# Adjustment of pressure to reach a specified volume per atom for NbW2CN2 (P3m1)

For NbW2CN2 (P3m1), the pressure yielding a volume per atom of 12.15 Å³ to within 0.02 Å³ is sought. PBEsol calculations with VASP 6.6.1 are used for this purpose. Runs could be performed at 0, 2, 4 and 8 GPa only.

At 0 GPa, a value of 12.34 Å³ is obtained. The current value was too high. Given that pressure lowers the volume per atom, a run at 2 GPa was carried out, and 12.24 Å³ was found. The target is estimated at roughly 3.8 GPa by a straight line through the last two points. The calculation is performed at the nearest available setting, 4 GPa, giving 12.15 Å³. The result falls within the tolerance, and the search was terminated at this point.